Which of 13 crystals of four elements reaches a band gap of 1.8 eV, within 0.1 eV, is settled by calculation. With PBEsol in ABINIT, the candidates are treated one at a time.

The table below lists the mean nearest-neighbour distance of each candidate, as known from earlier calculations.

| candidate | structure | mean nearest-neighbour distance (Å) |
|---|---|---|
| ZrHfTi2O8 | Pm | 1.8839 |
| ZnCdSeS | Pmc2_1 | 2.4167 |
| MgZnFeH6 | F-43m | 1.6898 |
| Al3InSb2As2 | P-4m2 | 2.5720 |
| AlAgPtRu | F-43m | 2.6667 |
| In3AuAs2Se2 | P-4m2 | 2.6094 |
| RbNaLi2O2 | Pmn2_1 | 2.0971 |
| BaCaTi2O6 | P4/mmm | 2.0948 |
| Ba2Mg4BiAs3 | Cm | 2.8398 |
| Zr2SiGeO8 | Cmm2 | 1.8721 |
| ZrHfGe2O8 | P2 | 1.9128 |
| CsRbIn2Cl6 | F-43m | 2.8307 |
| HfTiVN3 | P3m1 | 2.1160 |

The choice is guided by what earlier results show for crystals of four elements: a larger mean nearest-neighbour distance usually comes with a smaller band gap. Starting with ZnCdSeS, we find a band gap of 0.9 eV. This is too low, so the next candidate should have a smaller mean nearest-neighbour distance: RbNaLi2O2, with a mean nearest-neighbour distance of 2.0971 Å. It gives 1.6 eV. The two latest results, taken on a straight line, point to a mean nearest-neighbour distance of roughly 2.0058 Å. We choose BaCaTi2O6, whose mean nearest-neighbour distance of 2.0948 Å is the nearest remaining, and obtain 1.9 eV. The result meets the target of 1.8 eV within the tolerance, and this crystal is the one sought.